Using r2SCAN in the unnamed code, candidates from 11 crystals of space group P-4m2 that contain selenium are calculated in turn to find a bulk modulus of 45.10 GPa, within 1.00 GPa. Earlier calculations give the mean nearest-neighbour distance of every candidate:

| candidate | mean nearest-neighbour distance (Å) |
|---|---|
| Zn2TeSe | 2.52 |
| InAgSe2 | 2.62 |
| Cd2SeO | 2.38 |
| InCuSe2 | 2.47 |
| LiGa3As2Se2 | 2.45 |
| Zn2SeS | 2.37 |
| Zn2SeO | 2.17 |
| Hg2TeSe | 2.74 |
| MgCdSe2 | 2.60 |
| Al3CuP2Se2 | 2.38 |
| Ga3CuAs2Se2 | 2.43 |

Among crystals of space group P-4m2 that contain selenium, a larger mean nearest-neighbour distance has mostly gone with a lower bulk modulus in earlier results, so that guides which candidate to try.

The search begins with MgCdSe2, whose bulk modulus is 50.39 GPa.

Since the value is too high, InAgSe2 is tried next for its larger mean nearest-neighbour distance of 2.62 Å. It gives 51.54 GPa.

InAgSe2 breaks the rule of thumb: its result lies further from the target. The mean nearest-neighbour distance does not settle everything, and the search continues. Since the value is too high, Hg2TeSe is tried next for its larger mean nearest-neighbour distance of 2.74 Å. It gives 44.57 GPa.

That matches the target of 45.10 GPa within the tolerance. Search done after three runs.